Biaxial strain in the (001) plane as a control on the minimum direct gap of MgSiAs2 (I-42d)

At which biaxial strain in the (001) plane does the minimum direct gap of MgSiAs2 (I-42d) come to 1.282 eV, within 0.030 eV? Calculations with LDA in VASP are used to answer this. The available settings were limited to -3, -1.5, 0, +1.5 and +3 %.

With the setting at 0 %, the first result is 1.049 eV. Since the value is below the target and a single run gives no direction, a second run follows at +3 %, giving 0.801 eV. According to a straight line through the two latest runs, the target should be met near −2.8 %. The nearest setting, −3 %, gives 1.355 eV. Since the results at −3 % and 0 % bracket the target, −1.5 % is tried next and gives 1.195 eV. Since the target of 1.282 eV falls between the results for −3 % and −1.5 %, and no setting lies between these two, no run can meet the tolerance. Setting −3 % gives the closest value, 1.355 eV. Interpolating linearly, the target would be reached at about −2.3 %.